For NbBrN (P3m1), the share of Nb replaced by Ta was sought at which the density equalled 7.375 g/cm³ to within 0.100 g/cm³. The runs used PBE+D3(BJ) in VASP 6.6.1. Runs were possible only at the following settings: 0, 25, 50, 75 and 100 %.

A first calculation was made at 25 %. The result was 6.737 g/cm³. As the value fell short of the target and one run could not show the direction, a second run was made at 50 %. It returned 7.438 g/cm³. With the result within the tolerance around the target of 7.375 g/cm³, the search was complete after two runs. The runs, interpolated, gave about 47.8 % as the setting for exactly 7.375 g/cm³.